The search covers 9 crystals that contain sulfur for a density of 5.15 g/cm³ ± 0.03 g/cm³. Each candidate is calculated separately with PET-OMat-S in UPET 0.3.1.

Each candidate's mean atomic mass is known in advance:

<table>
<tr><th>candidate</th><th>structure</th><th>mean atomic mass (u)</th></tr>
<tr><td>Pb5SeS4</td><td>P-1</td><td>124</td></tr>
<tr><td>ZnCd5SeS5</td><td>P31m</td><td>72</td></tr>
<tr><td>ZnGa2CdCu2S6</td><td>P1</td><td>53</td></tr>
<tr><td>Zn2Cd2TeS3</td><td>P3m1</td><td>72</td></tr>
<tr><td>CdS2</td><td>Pa-3</td><td>59</td></tr>
<tr><td>GeSb2Te2S2</td><td>Cm</td><td>91</td></tr>
<tr><td>SnSeS</td><td>R3m</td><td>77</td></tr>
<tr><td>Zn5SeS4</td><td>I-4m2</td><td>53</td></tr>
<tr><td>Cd2TeS</td><td>P3m1</td><td>96</td></tr>
</table>

In earlier results for crystals that contain sulfur, the mean atomic mass and the density mostly rise together. A candidate with a higher mean atomic mass is therefore expected to have a higher density.

1. The first candidate is ZnCd5SeS5, with a density of 4.67 g/cm³.
2. To raise the value, SnSeS (mean atomic mass 77 u, so higher) is tried: 4.88 g/cm³.
3. Estimating linearly, the target corresponds to a mean atomic mass of about 83 u. GeSb2Te2S2, at 91 u, is run next and gives 4.87 g/cm³.
4. The result for GeSb2Te2S2 moved away from the target, against the rule of thumb. Mean atomic mass is not the only factor. Cd2TeS follows, chosen for its higher mean atomic mass of 96 u. Result: 5.14 g/cm³.

That meets the target within the tolerance. This crystal is the one sought, and the search ends here.